For CaCN2 (R-3m), runs with HSE06@PBE in GPAW search for the pressure that brings the band gap to 5.01 eV, within 0.01 eV. Relaxation of the structures had been done with PBEsol ahead of these runs. Runs are possible only at 0, 2, 4, 6 and 8 GPa.

With 6 GPa as the starting point, the value is 5.07 eV. One point cannot show which way lowers the value, so a second run is made at 4 GPa: 5.01 eV. The target of 5.01 eV is met within the tolerance, and the search is complete after two runs.